### Biaxial strain in its plane needed to reach a target mean nearest-neighbour distance in Bi5SbTe8Se (single layer)

For Bi5SbTe8Se (single layer), the question is which biaxial strain in its plane gives a mean nearest-neighbour distance of 3.0393 Å, within 0.0020 Å. Calculations with MS2, run in VASP 6.6.1, are used to answer it. For this question, results exist at -2, -1, 0, +1 and +2 % only.

The first run, at +2 %, gives 3.0550 Å. Because stretching a crystal usually moves its atoms apart, a result that is too high tells us which side to search on. The next run uses 0 % and gives 3.0384 Å. That result is close enough to the target of 3.0393 Å, and no further runs are needed. An interpolation between the runs puts the exact value of 3.0393 Å at about +0.11 %.